Using MACE with MACE-MPA-0, we search for the biaxial strain in the (11-20) plane at which Ti2Nb3N5 (R-3m) reaches a volume per atom of 10.296 Å³, within 0.010 Å³. Calculations are available only at the following settings: -1, -0.5, 0, +0.5 and +1 %.

The search begins at 0 %, where the result is 10.351 Å³. The value so far is too high. Since stretching a crystal usually gives it more volume, the next setting should lie on the side this indicates, so we try -1 %. It gives 10.244 Å³. From a straight line through the two most recent results, the target lies at about -0.51 %. So the next run is at -0.5 %, the nearest available setting. It gives 10.297 Å³. That is close enough to 10.296 Å³, and the search stops after three runs.